Using the unnamed code with r2SCAN, we calculate the density of 16 crystals that contain silver one by one until one comes to 9.52 g/cm³, within 0.50 g/cm³.

The table below lists the mean atomic mass of each candidate, which is already known:

```
candidate	mean atomic mass (u)
Ca3Ag3SbAs2 (P-62m)	79.49
Ca2LiAg3 (P-3m1)	68.45
AlAgS2 (P6_3/mmc)	49.74
AgIr (WC type)	150.05
InAgAuSn (P3m1)	134.59
InAg6Sn (P-6m2)	110.09
Al7Ag (Fm-3m)	37.09
AgAu3 (Cu3Au type)	174.69
Ca6Ag6SbAsP4 (P-6)	67.13
GaAgTe2 (I-42d)	108.20
InCoAgSe3 (Cm)	86.42
CuAg3O2 (R-3m)	69.86
Zn2AlAgSe4 (I-42m)	72.69
AlAgS2 (I-42d)	49.74
Ti3Ag (Cu3Au type)	62.87
Mg6AgSb (Amm2)	46.93
```

For crystals that contain silver, earlier results link a higher mean atomic mass to a higher density in most cases. Candidates are picked with this in mind. The first candidate is AgIr, and its density comes out as 16.00 g/cm³. Too high. The next choice is InCoAgSe3, whose mean atomic mass of 86.42 u is lower, and its result is 5.58 g/cm³. A linear estimate from the last two results gives a mean atomic mass of about 110.48 u. The closest remaining candidate is InAg6Sn, at 110.09 u, which yields 9.83 g/cm³. The result is close enough to 9.52 g/cm³, and this crystal completes the search.